The aim is to find the strain along [010] under uniaxial stress giving HfMnBr2O2 (Pmm2) a volume per atom of 20.39 Å³, accurate to 0.01 Å³. Each run is a rev-vdW-DF2 calculation in VASP. The set of possible runs is fixed: 0, +1.2, +2.4 and +3.6 %.

A first calculation at 0 % yields 20.29 Å³. The current value is too low. It is known that stretching a crystal usually gives it more volume, so +2.4 % is the sensible next step. The run at +2.4 % gives 20.49 Å³.

A straight line through the last two runs reaches the target at about +1.2 %. The nearest available setting is +1.2 %, which gives 20.39 Å³. This meets the target of 20.39 Å³ within the tolerance, so no further runs are needed.

The runs mentioned on this page are tabulated below in the sequence they were done.

```
strain (%)  volume per atom (Å³)
0                          20.29
2.4                        20.49
1.2                        20.39
```